Among 11 crystals that contain aluminium, I looked for a density of 4.6 g/cm³ to within 0.1 g/cm³, calculating one candidate at a time with GFN1-xTB in tblite.

For every candidate, the mean atomic mass is already known:

```
candidate     structure  mean atomic mass (u)
Al5As4P            Imm2                    47
AlGa2In3P6           Pm                    58
Al6AsP5              R3                    33
Al4SbP3            Amm2                    40
AlIn3AsP3          P3m1                    67
ScAlGa2P4    I2_12_12_1                    42
AlGa2InAs4        P-4m2                    73
AlGa3SbAsP2          Pm                    62
AlGa2BAs4          P3m1                    60
Al4As2PN          P-42m                    38
Al8GaInP10           Pm                    36
```

Among crystals that contain aluminium, earlier results suggest that a higher mean atomic mass mostly goes with a higher density. That gave me a way to choose.

I began with AlGa3SbAsP2 and got 4.3 g/cm³. That is too low, so next comes a crystal with a higher mean atomic mass: AlIn3AsP3, with 67 u. It gives 4.4 g/cm³. The value is too low, so the next candidate has a higher mean atomic mass: AlGa2InAs4, at 73 u, giving 5.1 g/cm³. The window I ended up with runs from 67 u to 73 u. That is where the mean atomic mass of the crystal I wanted ought to fall, given the rule I followed and the numbers from three runs. But none of the candidates I had yet to try has a mean atomic mass inside it. The closest was AlIn3AsP3, at 4.4 g/cm³.